At what biaxial strain in the (0001) plane does the volume per atom of AlInAsP (R3m) come to 23.58 Å³, within 0.02 Å³? This is answered by calculations with GFN1-xTB, carried out in tblite. Calculations exist at -1.5, -1, -0.5 and 0 %. Settings in between were not run.

The first setting tried is -1 %, and the result is 23.34 Å³. We know that stretching a crystal usually gives it more volume. With the value so far too low, the next run is placed at -0.5 %. It gives 23.46 Å³. The last two runs define a straight line that meets the target at about 0.00 %. The nearest setting available is 0 %, where the calculation gives 23.58 Å³. That lies close enough to the target of 23.58 Å³, so no further runs are needed.

For reference, every run mentioned so far is collected in the following table in the order it was carried out.

| strain (%) | volume per atom (Å³) |
|---|---|
| -1 | 23.34 |
| -0.5 | 23.46 |
| 0 | 23.58 |